Aim: find which of 13 crystals of space group Pnma has a volume per atom of 28.0 Å³, within 0.7 Å³. The volume per atom is calculated with PBE in VASP, one candidate at a time.

Each candidate's mean atomic mass is already available:

```
candidate	mean atomic mass (u)
Rb	85.5
MgO	20.2
Al	27.0
RhSi	65.5
SmScO3	48.7
Ni2Si	48.5
PtGe	133.9
SiC	20.0
RuP	66.0
NbH	47.0
HfC	95.3
AlO2	19.7
BeTe	68.3
```

Earlier data on crystals of space group Pnma: mean atomic mass and volume per atom mostly rise together. So a higher mean atomic mass points to a larger volume per atom. This guides the selection.

1. Start with AlO2. The run gives 9.3 Å³.
2. Too low. So the next candidate has a higher mean atomic mass. This is SmScO3, at 48.7 u. Result: 13.0 Å³.
3. The last result is too low, so the search moves to a higher mean atomic mass. BeTe (68.3 u) gives 25.7 Å³.
4. The result is too low. Next is a crystal with a higher mean atomic mass: Rb, with 85.5 u. It gives 95.6 Å³.

Result: no match found. The target was 28.0 Å³. The search rule and the completed runs place the expected mean atomic mass between 68.3 u and 85.5 u. None of the remaining candidates falls in that interval. Closest value: 25.7 Å³, for BeTe.